ZrHfCl8 (P2) with the pressure varied to match a required volume per atom

For ZrHfCl8 (P2), the question was which pressure would bring the volume per atom to 21.19 Å³, within 0.30 Å³. Runs with PBE+D3(BJ) in GPAW 26.7.0 were made to settle it. Calculations were limited to the settings 0, 2, 4 and 8 GPa.

At 2 GPa, the first calculation gave 24.46 Å³. The result so far was too high. Since pressure lowers the volume per atom, the next run used 8 GPa, which gave 21.12 Å³. The value was within the tolerance of the target, which ended the search.